**Finding the right strain along [110] under uniaxial stress for a target electron–phonon coupling constant of RuO2 (rutile)**

For RuO2 (rutile), which strain along [110] under uniaxial stress brings the electron–phonon coupling constant to 1.22, give or take 0.02? We find out by running PBEsol in the unnamed plane-wave code. In this set of calculations, runs are possible at -0.5, 0, +0.5 and +1 % and nowhere in between.

Starting at +0.5 %, we obtain 1.04. This lies below the target. To see which way the value moves, we run at 0 % as well and get 0.93. Drawing a straight line through the last two results, we expect the target at about +1.32 %. At +1 %, the nearest setting we can use, the result is 1.23. This is within the tolerance, and no further runs are needed.